This section searches for the biaxial strain in the (001) plane at which ZrHfGe2O8 (I-4) has a volume per atom of 10.15 Å³, within 0.02 Å³. The runs use PBEsol in Quantum ESPRESSO. No values are stored for settings other than -1.5, -0.75, 0, +0.75 and +1.5 %.

A first calculation at 0 % yields 10.34 Å³.

The value so far is too high. Since stretching a crystal usually gives it more volume, the next run uses -0.75 %, which gives 10.25 Å³.

Following a straight line through the last two points, the target should be reached near -1.58 %. At -1.5 %, the closest available setting, the result is 10.16 Å³.

That result is close enough to 10.15 Å³, and the search stops after three runs.

All runs from the description above are collected here in the order of execution.

| strain (%) | volume per atom (Å³) |
|---|---|
| 0 | 10.34 |
| -0.75 | 10.25 |
| -1.5 | 10.16 |